Finding a crystal with a target exciton binding energy among crystals that contain tin

The task: among 10 crystals that contain tin, find one with an exciton binding energy of 1.393 eV, within 0.050 eV. Each candidate takes a G0W0+BSE calculation in VASP, run one after another. Before these calculations, the structures had been relaxed with a different method, HSE06. From earlier calculations we already know the refractive index at 589 nm with excitons for each candidate:

```
candidate	structure	refractive index at 589 nm, with excitons
Li2SnF6	P321	1.42
Ba2TiSnO6	Fm-3m	2.29
SnSiO4	F-43m	1.44
Li8GeSnO8	Amm2	1.74
Li8ZrSnO8	Amm2	1.79
Li8SiSnO8	Amm2	1.70
Li8TiSnO8	Amm2	1.78
Ba2ZrSnO6	Fm-3m	2.03
BaSnPbO4	Cmc2_1	2.31
Ba2TiSnO6	P4mm	2.19
```

Among crystals that contain tin, a higher refractive index at 589 nm with excitons mostly goes with a smaller exciton binding energy, according to earlier results. This helps us choose.

1. Starting with SnSiO4, we get an exciton binding energy of 1.818 eV.
2. Too high. We pick a crystal with a higher refractive index at 589 nm with excitons, Li8SiSnO8 (1.70), and get 1.405 eV.

That is close enough to the target of 1.393 eV, so this crystal is the answer.